Finding the share of Ta replaced by Ti that gives TaC (rock salt) a chosen mean nearest-neighbour distance

At which share of Ta replaced by Ti does the mean nearest-neighbour distance of TaC (rock salt) come to 2.208 Å, within 0.004 Å? Calculations with PBEsol in VASP give the answer. Results can be looked up for the settings 0, 25, 50, 75 and 100 %, but not for any intermediate setting.

A first calculation at 75 % yields 2.169 Å. That is too low, and one run alone does not show which way to go, so a second run is made at 100 %. It gives 2.147 Å. Drawing a straight line through the last two results, we expect the target at about 31 %. The run at 25 %, the nearest setting we can use, gives 2.206 Å. The result lies within the tolerance, and no further runs are needed.